Uniaxial stress of In3Cu4Sn (Pmm2) as a function of strain along [001] under uniaxial stress

We search for the strain along [001] under uniaxial stress that brings the uniaxial stress of In3Cu4Sn (Pmm2) to 1.2 GPa. The tolerance is 0.2 GPa. All runs use r2SCAN in VASP. The runs are limited to -2.4, -1.2, +1.2 and +2.4 %.

We start at -1.2 %. The result is -1.4 GPa. The current value is too low. The next setting follows from physics, because more stretching needs more tensile stress. We choose +1.2 %. It yields 1.2 GPa. This falls within the tolerance of the target value, 1.2 GPa. The search ends after two runs.